**Screening crystals of space group P3m1 that contain lead for a target maximum zone-centre phonon frequency without LO shift**

The question addressed here is which of 10 crystals of space group P3m1 that contain lead has a maximum zone-centre phonon frequency without LO shift of 290 cm⁻¹, within 30 cm⁻¹. The maximum zone-centre phonon frequency without LO shift is calculated with PET-MAD-S 1.6 in UPET, one candidate at a time. Values of the bulk modulus, known from earlier calculations, are tabulated below for all candidates.

\begin{tabular}{lr}
\hline
candidate & bulk modulus (GPa) \\
\hline
MgSnPbSe3 & 53.4 \\
Ge7Pb & 54.2 \\
PdPtPbSb & 98.6 \\
SiSn2Pb & 43.5 \\
Si3Ge4Pb & 63.4 \\
Si5PbC6 & 185.7 \\
Si7PbC8 & 188.3 \\
GeSn2Pb3 & 38.8 \\
GePbC2 & 131.3 \\
Si2Ge2PbC & 78.8 \\
\hline
\end{tabular}

For crystals of space group P3m1 that contain lead, earlier results indicate that the maximum zone-centre phonon frequency without LO shift is mostly higher where the bulk modulus is higher. The choice of the next candidate follows this. The first candidate is Si5PbC6, whose maximum zone-centre phonon frequency without LO shift comes out as 900 cm⁻¹. As the value exceeds the target, the next candidate is chosen with a lower bulk modulus. This is Si3Ge4Pb (63.4 GPa), which yields 464 cm⁻¹. This is too high, so a crystal with a lower bulk modulus is taken next: GeSn2Pb3, whose bulk modulus is 38.8 GPa. It gives 180 cm⁻¹. A straight line through the last two results puts the target at a bulk modulus of about 48.3 GPa. Of those left, SiSn2Pb comes nearest (43.5 GPa), and it gives 312 cm⁻¹. This crystal is the one looked for, and no further candidates need to be examined.